### Looking through crystals of space group Cm for the effective electron mass we are after

The search runs over 16 crystals of space group Cm. The target effective electron mass is 0.12 mₑ, within 0.02 mₑ. One candidate at a time gets a PBE calculation in GPAW.

Here is the band gap of each candidate. We know these from earlier calculations.

| candidate | band gap (eV) |
|---|---|
| Al2In3As4P | 0.5 |
| KScZn2F8 | 4.2 |
| LuTa2BiSe8 | 0.5 |
| HfSiN2O | 3.1 |
| AlGaIn2O6 | 1.3 |
| Zn3Be3Se2S4 | 2.8 |
| Zn6TeS5 | 0.8 |
| ScAlInN3 | 1.8 |
| Mg2Hg3Te4S | 0.3 |
| Mg3Zn2Cd3Se3S5 | 1.5 |
| K8Ag2Au2Bi3Sb | 1.0 |
| MgZn2Cd3O6 | 0.4 |
| AlGa7As8 | 0.3 |
| Cs2Sn4Br5Cl5 | 2.9 |
| Mg4Cd2Te3Se2S | 1.2 |
| Mg2Cd3Te4S | 1.1 |

We can lean on earlier results for crystals of space group Cm. In those, the effective electron mass is mostly larger where the band gap is larger. So we pick candidates with that in mind. First up is ScAlInN3, which gives 0.25 mₑ. Too high. We move to AlGaIn2O6, whose band gap is smaller at 1.3 eV. That gives 0.21 mₑ. The result is too high, so the next band gap should be smaller. K8Ag2Au2Bi3Sb has 1.0 eV. It gives 0.23 mₑ. The rule of thumb fails for K8Ag2Au2Bi3Sb. Its result is further from the target. The band gap is only part of the picture. A crystal with a smaller band gap was required, since the result was too high. For LuTa2BiSe8, with 0.5 eV, the calculation yielded 0.37 mₑ. With LuTa2BiSe8, we got further from the target. The rule of thumb did not hold here. The band gap clearly is not the whole story. With the value too high, Mg2Hg3Te4S follows, with a smaller band gap of 0.3 eV. It yields 0.05 mₑ. Too low. We move to MgZn2Cd3O6, whose band gap is larger at 0.4 eV. That gives 0.11 mₑ. That is close enough to the target. This crystal is the one, and it took six runs to find.